Screening crystals of four elements by band gap

Question: which of 11 crystals of four elements reaches a band gap of 1.330 eV, within 0.070 eV? I answer it one calculation at a time, with HSE06 in VASP. Before computing the values, I relaxed the structures with r2SCAN.

The table gives the known mean atomic mass of every candidate.

| candidate | mean atomic mass (u) |
|---|---|
| MgCd5Te4Se2 (P3m1) | 104.56 |
| LaYAl2O6 (Imm2) | 37.78 |
| Al3Ga2Sb4P (R3m) | 73.84 |
| CdHgSeS (P3m1) | 106.01 |
| ZnPbSeS (Pmm2) | 95.90 |
| TaNb2VO10 (Cm) | 41.26 |
| Ga4InSb3P2 (Imm2) | 82.09 |
| AlGaInAs3 (Imm2) | 72.72 |
| AlGaAsP (I2_12_12_1) | 50.65 |
| Cu2B2SeS3 (C2) | 40.48 |
| Rb2CuBr2Cl2 (Cmce) | 66.46 |

Earlier results for crystals of four elements show that those with a higher mean atomic mass mostly have a smaller band gap. I use this to choose candidates.

First candidate: ZnPbSeS. Result: 1.037 eV. That is below the target. Next is Ga4InSb3P2, with a lower mean atomic mass of 82.09 u. Result: 0.724 eV. The rule of thumb fails for Ga4InSb3P2: its result moved away from the target. The mean atomic mass alone is not enough. I continue. Since the value was too low, the next candidate had a lower mean atomic mass. This was AlGaInAs3, with a mean atomic mass of 72.72 u, and it gave 1.320 eV. That is the crystal sought. I needed three runs to find it.